Tuning the electron affinity of ZnSnO3 (R-3) by thickness of a film with (0001) faces

Using PBEsol in CP2K, I searched for the thickness of a film with (0001) faces at which ZnSnO3 (R-3) has an electron affinity of 4.63 eV, within 0.05 eV. Before the calculations, the crystal structures had been relaxed with PBE. The answer has to come from runs at 4.8, 9.5, 14.3 and 19.1 Å, as I cannot run at any other setting.

A first calculation at 14.3 Å gives 5.48 eV.

Since the result is too high and one run cannot show the direction, I ran a second calculation at 9.5 Å. The result is 5.23 eV.

Not yet far enough, though in the right direction. At 4.8 Å the result is 4.60 eV.

With 4.60 eV at 4.8 Å, the target is met after three runs.